Adjusting the pressure until CuInS2 (I-42d) has the required volume per atom

The question is which pressure gives CuInS2 (I-42d) a volume per atom of 21.01 Å³, to within 0.08 Å³. I answered it with HSE06 calculations in VASP 6.6.1. Runs are only available at 0, 1.5, 3, 4.5 and 6 GPa.

I started at 0 GPa and got 21.49 Å³. So far the result is too high. Because pressure lowers the volume per atom, the setting moves to 1.5 GPa, which gives 21.00 Å³.

Close enough to 21.01 Å³, so that ends the search after two runs. An interpolation between the runs puts exactly 21.01 Å³ at about 1.47 GPa.